Setting the volume per atom of Re3WB8 (Imm2) through the biaxial strain in the (001) plane

At what biaxial strain in the (001) plane does the volume per atom of Re3WB8 (Imm2) reach 9.256 Å³, to within 0.020 Å³? This is answered with a series of PBEsol calculations in GPAW. The workflow supports runs at the following settings only: -1.2, 0, +1.2 and +2.4 %.

The search begins with a run at 0 %. The result is 9.089 Å³. Because stretching a crystal usually gives it more volume and the current value is too low, the workflow selects +2.4 % as the next setting. It returns 9.421 Å³. Drawing a straight line through the two most recent points suggests about +1.2 %. The closest setting that can be used is +1.2 %, yielding 9.253 Å³. At +1.2 % the result, 9.253 Å³, lies within tolerance of the target of 9.256 Å³, and the search ends after three runs.